Which pressure brings the mean nearest-neighbour distance of Cs2AgBiBr6 (Fm-3m) to 2.93 Å, within 0.01 Å? Calculations with r2SCAN+D3(BJ), done in VASP, settle this. Only the settings 0, 1.5, 3 and 4.5 GPa can be computed.

The search starts at 1.5 GPa. The result is 2.98 Å. The value so far is too high. Since pressure usually brings the atoms closer together, the next setting is 4.5 GPa. It gives 2.90 Å. The last two runs define a straight line. It meets the target near 3.4 GPa. The closest setting is 3 GPa, which gives 2.93 Å. This lies within the tolerance. The search is complete after three runs.